Using the unnamed code with r2SCAN, the shear modulus is calculated for candidates from 11 crystals of space group Pmm2 that contain tungsten, one at a time, until one reaches 86.4 GPa within 5.0 GPa.

The candidates and their formation energy, as obtained in earlier calculations, are tabulated below.

| candidate | formation energy (eV/atom) |
|---|---|
| AgPtW2 | 0.2668 |
| CuIrW2 | 0.0244 |
| PtIrWMo | −0.3187 |
| VW2MoC4 | −0.2094 |
| PtRuW2 | −0.0901 |
| CuIrWMo | −0.0177 |
| AgIrW2 | 0.2751 |
| TiWC2 | −0.1784 |
| VWC2 | −0.1744 |
| RuW2MoC4 | −0.0287 |
| TaW2MoC4 | −0.2478 |

In earlier work on crystals of space group Pmm2 that contain tungsten, those with a higher formation energy were mostly found to have a lower shear modulus. Candidates are picked with this in mind.

TiWC2 is taken first, and its shear modulus is 134.5 GPa. With the value above the target, a candidate with a higher formation energy is needed, and CuIrWMo (−0.0177 eV/atom) gives 111.4 GPa. Since the result is above the target, AgPtW2 is chosen next for its higher formation energy of 0.2668 eV/atom. Its result is 86.2 GPa. That matches the target of 86.4 GPa to within tolerance, so this crystal is the one sought, found after three runs.